# Crystals that contain niobium screened for minimum direct gap

This section searches 9 crystals that contain niobium for a minimum direct gap of 4.84 eV, within 0.08 eV. Calculations are done individually with GPAW, using HSE06@PBE. The input structures were relaxed with PBE prior to this work.

Known values of the mean atomic mass for all candidates are given in the following table.

| candidate | mean atomic mass (u) |
|---|---|
| SrLi2Nb2O7 (I4/mmm) | 33.28 |
| RbLiNb2O6 (R3) | 37.42 |
| CsLiNb2O6 (R3) | 42.17 |
| LiNbO3 (R-3) | 29.57 |
| LiNbGeO5 (Pnma) | 31.56 |
| Sr2NbBiO6 (Pmm2) | 57.31 |
| NbInPb2O6 (Amm2) | 71.81 |
| K2TaNbO6 (P-31c) | 44.80 |
| TaNbO5 (Pmn2_1) | 50.55 |

The selection uses a trend from earlier results for crystals that contain niobium: where the mean atomic mass is higher, the minimum direct gap is mostly smaller.

Starting with LiNbO3, the result is 5.87 eV.

The result exceeds the target. The next candidate has a higher mean atomic mass: CsLiNb2O6 (42.17 u), which gives 5.93 eV.

The result for CsLiNb2O6 moved away from the target, contrary to the rule of thumb, so the mean atomic mass is not the only factor. The search continues. Since the value is above the target, Sr2NbBiO6 is chosen next for its higher mean atomic mass of 57.31 u. It yields 3.20 eV.

The linear estimate is a mean atomic mass of about 48.21 u. Among the candidates not yet calculated, TaNbO5 is closest with 50.55 u. It gives 4.80 eV.

With this result the target of 4.84 eV is met. This is the crystal sought.